### Screening crystals of space group R3m that contain carbon for a target elastic constant C33

The target is an elastic constant C33 of 273 GPa, within 20 GPa. There are 10 crystals of space group R3m that contain carbon to choose from. Each is calculated in turn with PET-OMat-S in UPET 0.3.1.

Earlier calculations report the volume per atom for all candidates. The values are collected in the following table.

```
candidate,volume per atom (Å³)
TaVWC2,11.6
Si6GeC7,10.7
Nb3VWC5,10.8
ZrVWC2,12.3
V2GaC,12.0
CdSiTeC,22.8
Si5GeC4,12.7
TiCrSiC,11.9
In2TeC,25.6
GeSnC12,8.0
```

For crystals of space group R3m that contain carbon, earlier results link the volume per atom and the elastic constant C33. A larger volume per atom mostly means a lower elastic constant C33. The choice of candidates follows this rule.

First, CdSiTeC is calculated. The result is 80 GPa.

This is too low, so the next candidate has a smaller volume per atom: Si5GeC4, with 12.7 Å³. It gives 124 GPa.

Too low. A crystal with a smaller volume per atom is next. Si6GeC7 has 10.7 Å³ and gives 509 GPa.

By a linear estimate, the target needs a volume per atom of about 11.9 Å³. Among the remaining crystals, TiCrSiC is closest at 11.9 Å³. Its result is 269 GPa.

This matches the target of 273 GPa. The search stops with this crystal.